This example shows how to search for the share of Ga replaced by In that brings the mean nearest-neighbour distance of MgGa2O4 (spinel) to 1.9993 Å, within 0.0050 Å. Each run is a PBE calculation in VASP 6.6.1. We are limited to a fixed set of settings here, namely 0, 25, 50, 75 and 100 %, so no other values can be chosen.

Starting at 75 %, we obtain 2.0649 Å. We are above the target, and we cannot tell from one result which way to go. A run at 50 % gives 2.0443 Å. We moved in the right direction, but not by enough. The next run is further on, at 0 %, and gives 2.0007 Å. This is within the tolerance, so the search ends here.

To sum up, the following table gathers the runs described so far, listed in the order in which they were done.

| share replaced (%) | mean nearest-neighbour distance (Å) |
|---|---|
| 75 | 2.0649 |
| 50 | 2.0443 |
| 0 | 2.0007 |